Calculations with SevenNet-0 in SevenNet determine at which pressure the lattice parameter c of Ni2Ge (P6_3/mmc) comes to 5.0418 Å within 0.0050 Å. The available settings are limited to 0, 3, 6 and 9 GPa.

The first run, at 0 GPa, gives 5.0794 Å. So far the result is too high. From physics, pressure usually shortens the lattice parameters. This points to 3 GPa, and the run gives 5.0418 Å. This satisfies the tolerance, and the search concludes.